The shear strain between [1-100] and [0001] is sought at which the Fermi velocity of VWC2 (P-6m2) reaches 4.642 ×10⁵ m/s, within 0.004 ×10⁵ m/s. This is answered by calculations with PBE in Quantum ESPRESSO. For the structures, an earlier relaxation with PBEsol was used. Runs are possible only at 0, +2.25, +4.5 and +6.75 %.

First, 0 % is tried. It gives 4.725 ×10⁵ m/s.

Too high a value was returned by the first run. That run had been made at an extreme setting. For this reason the remaining candidates all lie on one side, and +2.25 % is taken next. The result is 4.716 ×10⁵ m/s.

The direction was right, but the step was too short. The next run is made at +4.5 %. The result is 4.689 ×10⁵ m/s.

The last two runs are joined by a straight line. It meets the target at about +8.4 %. At +6.75 %, the nearest setting, 4.643 ×10⁵ m/s is found.

The target of 4.642 ×10⁵ m/s is therefore reached within the tolerance. The search stops here.